We have 13 crystals that contain hafnium and want the one with a mean nearest-neighbour distance of 1.9904 Å, allowing 0.0300 Å. The mean nearest-neighbour distance is calculated with PBEsol in the unnamed code for one candidate at a time.

For every candidate, the mean atomic mass is known in advance. Here are the values:

| candidate | structure | mean atomic mass (u) |
|---|---|---|
| Hf3Nb5N8 | Pmm2 | 69.50 |
| HfTaC2 | P4/nmm | 95.87 |
| HfTi2N | Cmmm | 72.06 |
| YHf2B6 | R-3m | 56.75 |
| Hf3TiO8 | I-42m | 59.28 |
| HfNbVMoO8 | Pmmm | 45.52 |
| HfZnBi | P4/mmm | 150.95 |
| ZrHfO4 | Pnc2 | 55.62 |
| Zr3HfS8 | Pmmm | 59.05 |
| ZrHf3O8 | Amm2 | 62.89 |
| HfRu2PbO6 | P4/mmm | 68.38 |
| MgHfO3 | I4/mcm | 50.16 |
| HfMoSi | Ima2 | 100.84 |

We pick candidates with one trend in mind. In earlier results for crystals that contain hafnium, a higher mean atomic mass mostly came with a larger mean nearest-neighbour distance.

The first candidate is Zr3HfS8, and its mean nearest-neighbour distance comes out as 2.6685 Å. Too high. Next is HfNbVMoO8, whose mean atomic mass is lower, at 45.52 u. Its result is 1.9906 Å. That meets the target of 1.9904 Å within the tolerance, so this is the crystal we wanted.